The task is to find, among 8 crystals that contain tungsten, one with a formation energy of -0.4766 eV/atom within 0.0200 eV/atom. The formation energy is calculated with PBEsol in the unnamed code, candidate by candidate. The mean atomic mass of each candidate is already known:

| candidate | structure | mean atomic mass (u) |
|---|---|---|
| VWN | P4/nmm | 82.93 |
| VWCO | R3m | 65.70 |
| HfW2SnTe8 | C2/m | 140.47 |
| NbWSi4 | F222 | 64.85 |
| TaWMoAs3 | P3m1 | 114.25 |
| NbV2WSi4 | Pmm2 | 61.37 |
| Sr2CdWO6 | Fm-3m | 56.75 |
| Zr2Ta2ReW | C2/m | 152.40 |

In earlier results for crystals that contain tungsten, the formation energy is mostly higher where the mean atomic mass is higher. This is used to pick candidates.

The first candidate is VWCO, with a formation energy of -0.7366 eV/atom. This is too low, so next is a crystal with a higher mean atomic mass: TaWMoAs3, with 114.25 u. It gives -0.2622 eV/atom. A linear estimate from the last two results places the target near a mean atomic mass of 92.31 u. The closest remaining candidate is VWN, at 82.93 u, which gives -0.4719 eV/atom. With the target, -0.4766 eV/atom, met, this is the crystal sought. The search ends after three runs.